Tuning the density of Si7Ge3 (Cm) by adjusting the biaxial strain in the (100) plane

For Si7Ge3 (Cm), the aim is a density of 3.242 g/cm³ within 0.009 g/cm³. The biaxial strain in the (100) plane is varied, and each setting is calculated with PET-MAD-S 1.6 in UPET. Only the settings -2, -1, 0, +1 and +2 % were available for the runs.

At 0 %, the starting point, the result is 3.297 g/cm³. With the value too high, the choice of the next setting follows from the fact that stretching a crystal usually lowers its density. Accordingly, +1 % is tried next, and it yields 3.248 g/cm³. The result is close enough to the target of 3.242 g/cm³, and the search stops after two runs.